**Biaxial strain in the (10-10) plane needed for a chosen mean nearest-neighbour distance in Mg4SiGeO8 (P3m1)**

I look for the biaxial strain in the (10-10) plane that gives Mg4SiGeO8 (P3m1) a mean nearest-neighbour distance of 1.8095 Å, within 0.0006 Å. Method: PBEsol, run in VASP. Runs are possible at 0, +0.75, +1.5 and +2.25 % only.

I begin with +2.25 % and get 1.8181 Å. I need to correct a value that is too high. Given that stretching a crystal usually moves its atoms apart, the setting to try is +1.5 %. It yields 1.8147 Å.

Right way, too small a step. I try 0 %, which gives 1.8083 Å. The target sits between the results at 0 % and +1.5 %. So I run +0.75 %. Result: 1.8115 Å. No setting meets the tolerance. The target lies between the results of 0 % and +0.75 %, but neither is close enough. The closer one is 0 %, with 1.8083 Å. A straight line between the two results reaches 1.8095 Å at about +0.28 %.